What strain along [001] under uniaxial stress gives Ti2W5 (Fmmm) the mean nearest-neighbour distance we want?

The question here is which strain along [001] under uniaxial stress brings the mean nearest-neighbour distance of Ti2W5 (Fmmm) to 2.7383 Å, within 0.0004 Å. We answer it with EAM calculations in LAMMPS. Results can be obtained for -0.75, 0, +0.75 and +1.5 % and nothing in between.

The first run, at +0.75 %, gives 2.7411 Å. The value so far is too high. Since stretching a crystal usually moves its atoms apart, the next setting to try is 0 %, which gives 2.7382 Å. This is close enough to the target of 2.7383 Å, and the search stops.